We want to find the share of Sr replaced by La at which the lattice parameter a of Sr3In (Fm-3m) reaches 8.0705 Å, within 0.0300 Å. To answer this, we run calculations with PBE in Quantum ESPRESSO 7.5. The calculations are possible at 0, 33.3, 66.7 and 100 % and at no other setting.

The search starts at 0 %, where the result is 8.6628 Å. I start at one end of the range, and the result is too high. This leaves settings on one side only. With 33.3 %, the value becomes 8.4904 Å. The last change helps but falls short, so the next run goes further, to 66.7 %. It yields 8.2439 Å. From a linear estimate based on the last two runs, we expect the target near 90 %. We run at 100 %, the closest available setting, and obtain 8.0788 Å. The search stops here, with four runs in total, because this value matches 8.0705 Å closely enough.